Out of 14 crystals of the CsCl type, which one has a maximum zone-centre phonon frequency without LO shift of 55.4 cm⁻¹ (within 8.0 cm⁻¹)? To find out, we calculated the maximum zone-centre phonon frequency without LO shift for the candidates one after the other, using SevenNet-0 in SevenNet. We start from the volumes per atom of the candidates, which were calculated before:

```
candidate,volume per atom (Å³)
FePt,14.3
CoSi,10.8
NiAg,14.0
NiMo,13.4
YRh,20.4
TiCo,13.2
ThGd,31.9
AlNi,12.0
FePd,14.2
MnRh,14.1
GaNi,12.4
FeNi,11.5
NiPt,13.3
TaRu,16.1
```

For crystals of the CsCl type, a larger volume per atom usually goes along with a lower maximum zone-centre phonon frequency without LO shift, based on earlier results. This helped us choose the next candidate.

For FeNi, our first candidate, we get a maximum zone-centre phonon frequency without LO shift of 275.4 cm⁻¹. Since this is too high, the next candidate should have a larger volume per atom. We chose ThGd (31.9 Å³) and got 52.3 cm⁻¹. This matches 55.4 cm⁻¹ within the tolerance, so the search is over.